In this protocol the volume per atom of 16 crystals of space group P4/mmm that contain platinum is calculated one crystal after the other with PET-OMat-S in UPET until one of them reaches 14.294 Å³ within 0.200 Å³. The candidates are listed below together with their mean atomic mass, which is known beforehand.

| candidate | mean atomic mass (u) |
|---|---|
| CdPt5As | 166.10 |
| CuPt | 129.31 |
| Al6CoPtRh4 | 68.96 |
| PtW | 189.46 |
| Ti2PtRh | 98.43 |
| CoNi6Pt | 75.77 |
| Ti2CuPt | 88.59 |
| InCuPt2 | 142.13 |
| Co4NiAg2Pt | 88.16 |
| ZnAl3Pt12 | 155.46 |
| Fe2CoPt5 | 143.25 |
| NiCu4Ag2Pt | 90.46 |
| Fe2PtRu | 101.96 |
| Cu2PtW | 126.50 |
| TaNbPt6 | 180.54 |
| Ni9PtRu2 | 77.12 |

In earlier results for crystals of space group P4/mmm that contain platinum, those with a higher mean atomic mass have mostly shown a larger volume per atom too, and the selection of candidates relies on this.

The search starts with CdPt5As, whose volume per atom is calculated to be 16.788 Å³. Because the last result is too high, we move to Fe2PtRu, whose mean atomic mass of 101.96 u is lower. The calculation yields 13.174 Å³. By a straight line through the last two results, the target lies near a mean atomic mass of 121.84 u. Cu2PtW comes closest among the rest (126.50 u) and gives 14.105 Å³. The crystal therefore matches the target within the tolerance and is the one the search was looking for.